**Volume per atom of ZrSiO4 (I4_1/amd) as a function of strain along [001] under uniaxial stress**

The runs below seek the strain along [001] under uniaxial stress at which ZrSiO4 (I4_1/amd) has a volume per atom of 11.024 Å³, within 0.004 Å³. All of them were carried out with B3LYP+SOC in the unnamed plane-wave code. The settings available for runs are -2.25, -1.5, -0.75 and 0 %, and each run uses exactly one of them.

Starting at 0 %, the value obtained is 11.109 Å³. The result up to here was too high. Given that stretching a crystal usually gives it more volume, the appropriate next setting was −1.5 %, and it gave 11.052 Å³.

A straight line through the last two runs reaches the target at about −2.24 %. The nearest available setting is −2.25 %, and the run there gives 11.023 Å³. The target is reached at −2.25 %, with 11.023 Å³. This took three runs in all.